Finding the strain along [0001] under uniaxial stress that gives Ga3AlAs4 (P3m1) a chosen mean nearest-neighbour distance

We want the strain along [0001] under uniaxial stress that brings the mean nearest-neighbour distance of Ga3AlAs4 (P3m1) to 2.4588 Å, to within 0.0010 Å. Calculations with SevenNet-0+D3(BJ) in SevenNet 0.13.0 are used to find it. The workflow can run calculations only at 0, +1.2, +2.4 and +3.6 %.

At 0 %, the first calculation gives 2.4559 Å. The next run uses +2.4 %. It was chosen because the value so far is too low and because stretching a crystal usually moves its atoms apart. The result is 2.4634 Å.

From a straight line through the last two points, the target should lie near +0.9 %. The nearest setting we can use is +1.2 %, and it gives 2.4609 Å. The workflow stops here and reports that no setting reaches the target. The target of 2.4588 Å lies between the results of the adjacent settings 0 % and +1.2 %, and neither is within the tolerance. Of the two, +1.2 % is closer, giving 2.4609 Å. A linear estimate between them suggests about +0.7 %.

Here is the full list of runs, kept in the same order as they were made.

```
strain (%)  mean nearest-neighbour distance (Å)
0                                        2.4559
2.4                                      2.4634
1.2                                      2.4609
```